The aim here is to find, among 11 films that contain platinum, one with a density of states near the Fermi level of 1.16 states/eV per atom to within 0.03 states/eV per atom. Each candidate is calculated in turn using rev-vdW-DF2 in CP2K. The table below summarizes what earlier calculations give for the mean nearest-neighbour distance of each candidate.

| candidate | crystal structure | film | mean nearest-neighbour distance (Å) |
|---|---|---|---|
| Pt2SiGe(010) | Pmc2_1 | 18.1 Å | 2.4308 |
| Ti5Ni3Pt2(010) | – | 10 Å, Pt at the surface | 2.4864 |
| PtGe2(100) | – | 12 Å, Ge at the surface | 2.4931 |
| PdPtSi2(100) | Pmn2_1 | 5.3 Å | 2.4101 |
| Pt2Si(101) | I4/mmm | 9.8 Å | 2.4152 |
| CuPt2Ge3(100) | – | 12 Å, Cu at the surface | 2.4536 |
| VPt2(001) | Immm | 12.6 Å | 2.6936 |
| TaPtWSi2Ge(100) | – | 8 Å, Pt at the surface | 2.6411 |
| Nb3Pt2W3Si6Ge4(100) | – | 12 Å, Pt at the surface | 2.6532 |
| Pt2Ge3Pb(100) | – | 12 Å, Pb at the surface | 2.5629 |
| AlPt2Ge3(100) | – | 12 Å, Al at the surface | 2.4839 |

Earlier results for films that contain platinum show that those with a larger mean nearest-neighbour distance mostly have a higher density of states near the Fermi level, which helps guide the choice here.

We begin with Pt2Ge3Pb(100), whose density of states near the Fermi level comes out as 0.53 states/eV per atom. That is too low, so we turn to a crystal with a larger mean nearest-neighbour distance: Nb3Pt2W3Si6Ge4(100), whose mean nearest-neighbour distance is 2.6532 Å. It gives 0.52 states/eV per atom. This moves away from the target despite the rule of thumb, a reminder that the mean nearest-neighbour distance is only a rough guide. We continue with Nb3Pt2W3Si6Ge4(100) set aside. Since the result is below the target, the next candidate should have a larger mean nearest-neighbour distance. We pick VPt2(001) (2.6936 Å), which gives 1.15 states/eV per atom. That makes it the crystal the search was after, and it ends after three runs.